**A search of crystals of space group P-6c2 that contain oxygen for a specified lattice parameter c**

We sought, among 9 crystals of space group P-6c2 that contain oxygen, a crystal with a lattice parameter c of 10.377 Å to within 0.020 Å. Candidates were calculated one after another with PBE+U using VASP 6.6.1.

The following table gives the known mean atomic mass of each candidate.

```
candidate  mean atomic mass (u)
RbVGe3O9                     36
NaNiAs3O9                    32
SrMnGe3O9                    36
KVSi3O9                      23
RbVSi3O9                     26
CsVSi3O9                     29
BaMn3SnO9                    40
CsVGe3O9                     39
RbVMn3O9                     32
```

Among crystals of space group P-6c2 that contain oxygen, a higher mean atomic mass has mostly been found together with a larger lattice parameter c in earlier results, and the selection of candidates was guided accordingly.

The search started with RbVGe3O9, whose lattice parameter c comes out as 10.033 Å. To raise the result, we selected a crystal with a higher mean atomic mass: BaMn3SnO9, at 40 u. Its calculation yields 10.382 Å. The result lies within the tolerance, and this crystal is therefore the one sought.